Finding the strain along [0001] under uniaxial stress that gives AlAs (wurtzite) the mean nearest-neighbour distance we want

We now use UPET and PET-MAD-S 1.6 to find out at what strain along [0001] under uniaxial stress the mean nearest-neighbour distance of AlAs (wurtzite) comes to 2.4636 Å, allowing a tolerance of 0.0010 Å. You cannot pick any setting you like, though. A run can be carried out at -2, -1, 0, +1 and +2 % only.

We begin at 0 %, which gives 2.4583 Å. With the value currently too low, we can use the fact that stretching a crystal usually moves its atoms apart. This points us to +1 %, which gives 2.4608 Å. Fitting a straight line to the last two runs puts the target at about +2.1 %. Running at the nearest available setting, +2 %, we obtain 2.4634 Å. The result is close enough to the target value of 2.4636 Å, so no further runs are needed.